**Setting the volume per atom of NiPt3Si2Ge2 (Pm) by varying the strain along [001] under uniaxial stress**

Which strain along [001] under uniaxial stress gives NiPt3Si2Ge2 (Pm) a volume per atom of 15.16 Å³, allowing 0.01 Å³? The answer comes from calculations with r2SCAN, run in VASP 6.6.1. Runs can only be done at -2.4, -1.2, 0, +1.2 and +2.4 %. Nothing in between is available.

Starting at +1.2 %, the calculation returns 15.10 Å³.

So far the result is too low. It is known that stretching a crystal usually gives it more volume. This points to +2.4 % as the next setting, and it gives 15.17 Å³. That is close enough to the target of 15.16 Å³, so the search stops here after two runs.